The question was which of 15 crystals that contain hafnium has a volume per atom of 15.947 Å³, to within 0.300 Å³. I calculated the volume per atom for one candidate at a time with PET-OMat-S in UPET.

The table below lists each candidate together with its mean atomic mass, known beforehand.

| candidate | structure | mean atomic mass (u) |
|---|---|---|
| ZrHf4C2N3 | Imm2 | 87.12 |
| ZrHf2MoN4 | P4mm | 75.02 |
| HfTiV2Si4 | Pm | 55.07 |
| HfMnGe | P-62m | 102.02 |
| ZrHfRu2 | Heusler | 117.96 |
| ZrHfNb2O8 | Pmm2 | 48.63 |
| ZrHfCr2N4 | P2/m | 53.72 |
| HfTi2MoC4 | P2/m | 52.28 |
| Hf2Nb3CN4 | Cm | 70.37 |
| HfTi3CN3 | R3m | 47.02 |
| ZrHf2TiSi4 | Pmm2 | 76.05 |
| HfTaSi3Ge | Cm | 86.05 |
| HfTaNb4N6 | P3m1 | 67.93 |
| HfMo2Si2 | I4/mmm | 85.31 |
| HfNi2MoSi8 | P2/m | 51.38 |

Past results for crystals that contain hafnium show the mean atomic mass and volume per atom rising together for the most part, with a higher mean atomic mass generally meaning a larger volume per atom. That shaped the order of the search. For Hf2Nb3CN4, the first candidate, the volume per atom came out as 11.498 Å³. That is too low, so the next candidate had a higher mean atomic mass: ZrHfRu2, at 117.96 u. It gave 17.276 Å³. A linear estimate from the last two points suggests a mean atomic mass of roughly 107.01 u. The closest remaining candidate is HfMnGe at 102.02 u, which gave 15.926 Å³. This crystal fits the target, so no further candidates needed checking.